The question considered here is the biaxial strain in the (11-20) plane at which NaMoO2 (R-3m) attains a mean nearest-neighbour distance of 2.168 Å, with a tolerance of 0.001 Å. Calculations with PBEsol, carried out in Quantum ESPRESSO, are used to answer it. Calculations are available only at -0.75, 0, +0.75 and +1.5 %.

At 0 %, the starting point, the calculation gives 2.159 Å. Because stretching a crystal usually moves its atoms apart, a value that is too low points to +1.5 % as the next setting. This run gives 2.168 Å. This lies within the tolerance, and no further runs are required.